### CuRh2Se4 (spinel): finding the right biaxial strain in the (001) plane for a target mean nearest-neighbour distance

At which biaxial strain in the (001) plane does the mean nearest-neighbour distance of CuRh2Se4 (spinel) come to 2.4059 Å, give or take 0.0010 Å? We answer this with PBEsol runs in VASP. The available settings are limited to -1.6, -0.8, 0, +0.8 and +1.6 %, and the answer must be sought among these.

At +1.6 % the first run comes out at 2.4172 Å. The value so far is too high. Since stretching a crystal usually moves its atoms apart, the next run uses 0 %, which gives 2.4027 Å. Target is somewhere between 0 % and +1.6 %. A run at +0.8 %, between the two, gives 2.4096 Å. No setting hits the target. 0 % and +0.8 % are neighbours and their results bracket 2.4059 Å, yet both miss the tolerance. Best of the two is 0 % with 2.4027 Å. Interpolating linearly, the target would be reached at about +0.37 %.